We look for the pressure at which Zr3NbO8 (P-4m2) has a lattice parameter c of 10.1340 Å, within 0.0050 Å. The runs use PBEsol in Quantum ESPRESSO. The available settings are 0, 1.5, 3 and 4.5 GPa. No other settings can be run.

The first run, at 0 GPa, gives 10.2403 Å.

Because pressure usually shortens the lattice parameters, a result that is too high calls for a move toward 1.5 GPa. That run gives 10.2016 Å.

A linear estimate from the last two runs points to about 4.1 GPa. We run the nearest setting, 4.5 GPa, and get 10.1307 Å.

The result meets the tolerance. We stop here.